We want the pressure at which the lattice parameter a of NiPtSi (half-Heusler) comes to 5.5447 Å, give or take 0.0080 Å, and we are finding it with AM05 in SIESTA 5.4.2. Runs are only possible at 0, 5, 10, 15 and 20 GPa.

At 5 GPa, the starting point, the result is 5.5027 Å.

Our current value is too low, and pressure usually shortens the lattice parameters. That tells us which side to search, so the next setting was 0 GPa, giving 5.5452 Å.

We are now within the tolerance of the target, so no further runs are needed. In total the search took two runs.

For exactly 5.5447 Å, interpolation between the runs gives a setting of about 0.06 GPa.